The goal was to find, among 13 crystals with the cubic perovskite structure, a crystal with a minimum direct gap of 8.7 eV, give or take 0.2 eV. Candidates were calculated one by one with HSE06@PBE in GPAW. Before these calculations, the crystal structures had been relaxed with PBEsol.

Before the search, the mean atomic mass was on hand for all candidates:

```
candidate,mean atomic mass (u)
RbPbBr3,106.48
NaZnF3,29.07
CsCdF3,60.46
CaHfO3,53.31
PbZrO3,69.28
RbCdF3,50.97
KCdF3,41.70
NaMgF3,20.86
CsHgF3,78.10
MgAgF3,37.83
KTaO3,53.61
KMgH3,13.29
KPbBr3,97.20
```

Previous calculations on crystals with the cubic perovskite structure had shown a tendency for the minimum direct gap to be smaller when the mean atomic mass was higher. That tendency guided which candidate came next.

The first candidate was KCdF3, with a minimum direct gap of 7.0 eV. The result fell short, so a crystal with a lower mean atomic mass came next. NaMgF3, at 20.86 u, gave 8.7 eV. This crystal met the target, and the search ended there.